Target: a transverse speed of sound of 1.796 km/s, tolerance 0.070 km/s, among 10 crystals with the rock-salt structure. The calculations use PET-OMAD-S in UPET 0.3.1 and treat one candidate at a time.

The table gives the known mean atomic mass of each candidate.

| candidate | mean atomic mass (u) |
|---|---|
| BaTe | 132.5 |
| PbO | 111.6 |
| SnSb | 120.2 |
| GeC | 42.3 |
| NaH | 12.0 |
| CdO | 64.2 |
| SnSe | 98.8 |
| CuSe | 71.3 |
| InP | 72.9 |
| TlBr | 142.1 |

Earlier results on crystals with the rock-salt structure guide the selection. Where the mean atomic mass is higher, the transverse speed of sound is mostly lower.

1. The candidate GeC goes first and gives 4.544 km/s.
2. The result exceeds the target. We move to a higher mean atomic mass and pick TlBr (142.1 u), which gives 1.000 km/s.
3. The last two results, joined by a straight line, call for a mean atomic mass near 119.7 u. Among the candidates left, SnSb at 120.2 u comes nearest and gives 1.956 km/s.
4. The linear estimate from the last two results is a mean atomic mass of about 123.9 u. The nearest remaining candidate is BaTe, at 132.5 u, which gives 1.728 km/s.

This crystal is the one the search looks for, and the search ends after four runs.